Here we search for the biaxial strain in the (001) plane that gives Sn (diamond) a volume per atom of 35.01 Å³, to within 0.03 Å³. The calculations are done with PBEsol, using Quantum ESPRESSO 7.5. Before we look for an answer, keep in mind that calculations can only be run at a fixed set of settings, namely -1, -0.5, 0, +0.5 and +1 %.

To start, we run the calculation at 0 %. It gives 34.78 Å³. The value so far is too low. We know that stretching a crystal usually gives it more volume, so the next setting should lie on the side this points to. We try +1 %, which gives 35.14 Å³. If we draw a straight line through the last two results, it meets the target at roughly +0.64 %. We take the closest available setting, +0.5 %, and get 34.99 Å³. Because this is within the tolerance, the search is finished after three runs.

Here is a summary of each run in this example, in the same order as they were carried out.

```
strain (%)	volume per atom (Å³)
0	34.78
1	35.14
0.5	34.99
```